# Finding the pressure that gives HfO2 (P2_1/c) a chosen volume per atom

The aim is to find the pressure that brings the volume per atom of HfO2 (P2_1/c) to 11.52 Å³, to within 0.04 Å³. Calculations use PBE in SIESTA. The available settings are 0, 3, 6 and 12 GPa, and runs are limited to these.

The first run, at 0 GPa, gives 11.79 Å³.

The value so far is too high. Since pressure lowers the volume per atom, the next run uses 6 GPa, which gives 11.38 Å³.

A straight line through the last two runs reaches the target at about 4.0 GPa. The nearest available setting is 3 GPa, which gives 11.60 Å³.

Since 11.52 Å³ falls between the results for the neighbouring settings 3 GPa and 6 GPa, and neither is within the tolerance, the search stops here. The nearer result is that of 3 GPa, 11.60 Å³. A straight line between the two reaches the target at roughly 4.1 GPa.

Below is every run from this study, in chronological order.

```
pressure (GPa)	volume per atom (Å³)
0	11.79
6	11.38
3	11.60
```